A search of films that contain aluminium for a given ionisation energy

The ionisation energy is to be calculated with PBE+D3(BJ) in VASP 6.6.1, one crystal at a time, until one of 11 films that contain aluminium is found with a value of 5.629 eV, within 0.020 eV. The structures used here had been relaxed beforehand with a different method, PBEsol. Before the search starts, the band gap of the candidates is already available from earlier calculations. The values are collected here.

```
candidate        crystal structure    film  band gap (eV)
Al2InP3(11-20)                P3m1   7.9 Å          1.397
AlGa2As3(11-20)               P3m1   6.0 Å          0.229
NaLiAl2Se4(110)             C222_1  13.2 Å          2.445
Na3AlP2(001)                  Ibam   4.5 Å          0.722
Al2BiAs(11-20)                 R3m   4.2 Å          1.502
Li2AlGaO4(010)                C2/m   5.7 Å          3.087
Al2In2PN3(010)                  Cm   8.8 Å          0.911
AlIn2As3(100)                 Imm2   6.3 Å          0.402
AlN(10-10)                wurtzite  16.2 Å          2.774
Al2GaP3(010)                  Imm2  17.4 Å          1.146
AlGaInN3(010)                   Cm   9.7 Å          1.212
```

In earlier results for films that contain aluminium, those with a larger band gap mostly also had a higher ionisation energy. This trend is used to decide which candidate to try next. We start with Al2In2PN3(010). Its ionisation energy comes out as 5.302 eV. Since the value is too low, the next crystal should have a larger band gap. The choice is AlGaInN3(010), at 1.212 eV, and it yields 5.433 eV. The straight line through the two latest results reaches the target at a band gap near 1.662 eV, so Al2BiAs(11-20), at 1.502 eV the nearest remaining choice, is calculated next. It gives 5.048 eV. The rule of thumb fails for Al2BiAs(11-20), whose result moved away from the target. The band gap is not all that counts, and further candidates are tried. Since the value is too low, the next crystal should have a larger band gap. The choice is NaLiAl2Se4(110), at 2.445 eV, and it yields 5.461 eV. A straight line through the last two results puts the target at a band gap of about 2.829 eV. Of the remaining candidates, AlN(10-10) comes nearest (2.774 eV), and it gives 5.639 eV. This crystal is the one that was looked for, so the search ends here.